**Locating a crystal with a given net spin moment per atom among films with (100) faces**

Which of 10 films with (100) faces has a net spin moment per atom of 0.97 μB, to within 0.07 μB? We calculate the net spin moment per atom with LDA in SIESTA, one candidate at a time. The geometries used here come from an earlier relaxation with PBE.

The following table collects the density of states near the Fermi level of the candidates, as found in earlier calculations.

```
candidate,crystal structure,film,DOS within 0.2 eV of the Fermi level (states/eV per atom)
Mn3BP2(100),–,"8 Å, B at the surface",0.76
Mn3AsP2(100),–,"8 Å, As at the surface",0.86
MnFeNi2(100),I-4m2,7.1 Å,1.12
Fe2Co5(100),C2/m,11.8 Å,1.21
MnCoAs2(100),Pmn2_1,6.9 Å,0.72
Ru3W3S2O10(100),–,"10 Å, S at the surface",0.45
Ru3W3Se2O10(100),–,"10 Å, Se at the surface",0.57
Ni3Pt(100),C2/m,8.5 Å,1.79
Fe2As(100),P4/nmm,7.3 Å,1.12
CoRuSi2(100),P2_1,9.2 Å,0.51
```

We choose with a rule drawn from earlier results for films with (100) faces: a higher density of states near the Fermi level mostly means a larger net spin moment per atom. We calculate Fe2As(100) first and obtain 1.52 μB. To bring the value down, we pick Mn3BP2(100), whose density of states near the Fermi level of 0.76 states/eV per atom is lower. This yields 0.84 μB. Fitting a straight line to the last two results gives a density of states near the Fermi level of about 0.83 states/eV per atom for the target. The best match left is Mn3AsP2(100), with 0.86 states/eV per atom, and it gives 1.08 μB. The search ends without a match. On the results so far and the rule guiding the search, the crystal sought should have a density of states near the Fermi level between 0.76 states/eV per atom and 0.86 states/eV per atom, yet none of the untried candidates falls in that range. The closest result was that of Mn3AsP2(100), at 1.08 μB.